Finding the pressure that gives RbI (rock salt) the right density

At what pressure does RbI (rock salt) arrive at a density of 4.5 g/cm³, give or take 0.1 g/cm³? The search below answers this with PBEsol calculations in Quantum ESPRESSO. Because runs can only be performed at 0, 1, 2 and 4 GPa, the question comes down to choosing among these settings.

The first run, at 0 GPa, gives 3.6 g/cm³. So far the result is too low. Physics offers a guide here: pressure raises the density. Following that hint, the next run uses 1 GPa and yields 3.9 g/cm³.

Heading the right way but not yet far enough, the search pushes on to 2 GPa, where the result is 4.1 g/cm³. On a linear estimate, the target lies at about 4.0 GPa. The nearest setting that can be used is 4 GPa, and it gives 4.5 g/cm³. This is within the tolerance of the target value, so no further runs are needed.